Find the pressure for which the mean nearest-neighbour distance of AlP (zinc blende) is 2.320 Å, to within 0.003 Å. The mean nearest-neighbour distance comes from PET-OMAD-S calculations in UPET 0.3.1. The available settings are 0, 1.5, 3 and 6 GPa. There are no runs at any other setting.

First run, at 3 GPa: 2.342 Å. We know that pressure usually brings the atoms closer together. With the current value too high, that points to 6 GPa, and the run there gives 2.319 Å. At 6 GPa the result is 2.319 Å, within the tolerance. Done after two runs. Exactly 2.320 Å lies at about 5.87 GPa, interpolated between runs.